**Which of the crystals of three elements reaches a given band gap**

To find a crystal with a band gap of 0.91 eV, within 0.20 eV, candidates from a set of 12 crystals of three elements are calculated one by one. The calculations use r2SCAN+D3(BJ) in GPAW. The calculations use structures that had first been relaxed with r2SCAN. The table below lists the mean atomic mass of each candidate, which was known before the search began.

| candidate | mean atomic mass (u) |
|---|---|
| Mg3ZnSe4 (P-43m) | 57 |
| AlIn2As3 (I-4m2) | 80 |
| Na2SiO3 (Cmc2_1) | 20 |
| AlAuSe2 (I-42d) | 95 |
| Ga5As2P3 (C2) | 59 |
| AlGaO3 (R3c) | 29 |
| SrZn2Ge2 (I4/mmm) | 73 |
| Ge2SnPb (Cm) | 118 |
| RbClO3 (R3m) | 34 |
| LiSbS2 (P3m1) | 48 |
| Ga2BiAs (P-4m2) | 106 |
| GaInS3 (P6_3/mmc) | 56 |

Within crystals of three elements, previous results show an opposite trend between the two properties: as the mean atomic mass increases, the band gap mostly decreases. The next candidate is chosen with this in mind.

The search begins with AlAuSe2, which gives 0.63 eV. To bring the result up, the search picks a crystal with a lower mean atomic mass: AlIn2As3 (80 u). It gives 0.78 eV. This crystal meets the target of 0.91 eV, which ends the search.